Screening crystals with the half-Heusler structure for a target net spin moment per atom

Among 17 crystals with the half-Heusler structure, the one with a net spin moment per atom of 1.251 μB, within 0.050 μB, was sought by calculating one candidate after another with PBEsol in GPAW. For each candidate, the volume per atom is already known from previous calculations and is shown below.

```
candidate  volume per atom (Å³)
VNiSi                     13.35
PtReSb                    19.41
TiFeSb                    16.89
MnNiSb                    16.39
MnAuSb                    21.30
VPtSi                     16.01
TiCuPt                    15.93
VWSi                      16.71
CrNiSb                    16.21
MnIrSb                    18.22
CoRuSi                    13.45
CoMoSi                    13.84
CoNiSi                    12.45
MnPtSb                    19.30
MgMnBi                    22.74
AlCoCu                    13.67
TiTaSi                    18.80
```

Earlier results for crystals with the half-Heusler structure show that those with a larger volume per atom mostly have a larger net spin moment per atom, and this guided the choice of candidates.

1. The search begins with MnIrSb, which gives a net spin moment per atom of 1.002 μB.
2. The value is too low, which points to a crystal with a larger volume per atom, and PtReSb, whose volume per atom is 19.41 Å³, yields 0.475 μB.
3. The value for PtReSb runs counter to the rule of thumb and moves away from the target, so the volume per atom alone does not settle the matter, and the search continues. Since the result lies below the target, the next candidate has a larger volume per atom. It is MgMnBi, at 22.74 Å³, and it gives 1.232 μB.

This is the crystal the search was looking for, so no further candidates were examined.